At what strain along [0001] under uniaxial stress does the mean nearest-neighbour distance of Al3GaAsP3 (R3m) come to 2.384 Å? A result within 0.001 Å is accepted, and each run is made with PBEsol in VASP. It is assumed that runs are possible at 0, +1, +2 and +3 % and at no other settings.

A first run is made at 0 %, and a value of 2.374 Å is obtained. It is known that stretching a crystal usually moves its atoms apart. With the current value too low, the setting is therefore moved to +1 %, and 2.384 Å is obtained. Since this lies within the tolerance, no further run is needed.